The question addressed by these r2SCAN calculations in VASP is at which pressure the lattice parameter a of Si13Ge (Cm) equals 16.77 Å, within a tolerance of 0.01 Å. Only the settings 0, 0.5, 1 and 1.5 GPa were available for the runs.

We start at 0 GPa, where the calculation yields 16.81 Å. At this point the result is too high. It is known that pressure usually shortens the lattice parameters. This points the search toward 1 GPa, where the value is 16.75 Å.

A straight line through the last two runs reaches the target at about 0.67 GPa. The nearest available setting is 0.5 GPa, which gives 16.78 Å. The result lies within the tolerance, and the search is complete after three runs.